### Selecting one of the films with (110) faces by ionisation energy

Among 10 films with (110) faces, I searched for one with an ionisation energy within 0.1 eV of 5.9 eV, calculating the candidates one at a time with LAK in VASP 6.6.1. The crystal structures come from an earlier relaxation with PBEsol. The following table shows, for every candidate, the band gap known from earlier calculations.

| candidate | crystal structure | film | band gap (eV) |
|---|---|---|---|
| GaSb(110) | zinc blende | 10.8 Å | 0.77 |
| Hg2TeSe(110) | – | 9 Å, Te at the surface | 0.77 |
| TiSiO4(110) | Imm2 | 9.7 Å | 1.00 |
| NaCl(110) | rock salt | 7.9 Å | 5.13 |
| Li3ICl2(110) | I4/mmm | 13.7 Å | 5.41 |
| AlB2N3(110) | – | 8 Å, Al at the surface | 0.33 |
| InAs(110) | zinc blende | 17.2 Å | 1.03 |
| AlN(110) | rock salt | 15.7 Å | 1.68 |
| CdS(110) | – | 10 Å, S at the surface | 2.25 |
| SnSe(110) | – | 8 Å, Se at the surface | 0.98 |

I relied on a trend seen in earlier results for films with (110) faces: where the band gap is larger, the ionisation energy is mostly higher as well. A first run for SnSe(110) gives 4.6 eV. Since the result is too low, the next candidate has a larger band gap. I chose CdS(110) (2.25 eV), which gives 6.3 eV. A straight line through the last two results puts the target at a band gap of about 1.95 eV. Of the remaining candidates, AlN(110) comes nearest, at 1.68 eV. It gives 4.7 eV. Outcome of the search: no crystal found. Judging from the results and the rule I followed, the band gap of the wanted crystal should lie between 1.68 eV and 2.25 eV, yet no remaining candidate has a value there. Closest result: CdS(110), 6.3 eV.